I want to find which of 13 crystals of space group Cm has a minimum direct gap of 1.454 eV, within 0.100 eV. I calculate the minimum direct gap one candidate at a time with PBE in the unnamed plane-wave code.

I list the volume per atom of each candidate here, as known from earlier calculations.

\begin{tabular}{lr}
\hline
candidate & volume per atom (Å³) \\
\hline
Sc2Ge2Te5 & 29.50 \\
Si7Ge8Sn & 22.81 \\
Y2TaAsO8 & 12.44 \\
Mg2ZnCdSe4 & 26.75 \\
Zn3PbTe2SeS & 28.24 \\
GaIn2P3 & 24.49 \\
Cd7HgSe2S6 & 27.03 \\
AlGaInN3 & 12.73 \\
Ga2SiGeO7 & 11.47 \\
HfTiO4 & 13.61 \\
Zn2Al3GaO8 & 10.28 \\
Zn4CdGeO6 & 13.61 \\
Y2GeSnO7 & 15.34 \\
\hline
\end{tabular}

The choice is guided by earlier results for crystals of space group Cm, where a larger volume per atom has mostly come with a smaller minimum direct gap. My first calculation is for HfTiO4. The result is 3.187 eV. To bring the value down I go to a larger volume per atom: Mg2ZnCdSe4 at 26.75 Å³ gives 1.519 eV. So this is the one, found after two runs.